The target is an elastic constant C33 of 531.09 GPa, within 10.00 GPa, among 16 crystals that contain aluminium. The elastic constant C33 is obtained for one candidate at a time from PET-OMat-S calculations in UPET.

The table below gives, for each candidate, the volume per atom from earlier calculations.

```
candidate,volume per atom (Å³)
Al3CuPtRh3 (P4mm),13.604
Al2Ni3P (R-3m),12.083
Al2CoNi5 (I4/mmm),11.261
Ti3Al2W3C4 (P-3m1),12.469
TaAlNiRu (P4mm),14.227
AlCuO2 (R-3m),10.198
AlIn2P3 (P3m1),24.452
Al2Ni2Cu3 (R3m),12.356
Ca2NbAlS6 (R3),23.814
Ti4AlCdC2 (P-6m2),14.590
NbAl2Co (I-4m2),14.643
Ta6AlPt (P-4m2),17.506
AlGa6Sb4As3 (R3m),27.393
Al3Sb2As (P-4m2),27.878
NbAl3Mo4 (P4/mmm),15.911
Al2Ga2PN3 (P3m1),13.086
```

Earlier results for crystals that contain aluminium show that those with a larger volume per atom mostly have a lower elastic constant C33. This guides the choice of candidates.

The first crystal calculated is Ta6AlPt, with the result 331.45 GPa.

Since the value is too low, a candidate with a smaller volume per atom follows, namely AlCuO2 with 10.198 Å³. The calculation gives 526.81 GPa.

The result matches the target of 531.09 GPa, so this is the crystal that was looked for.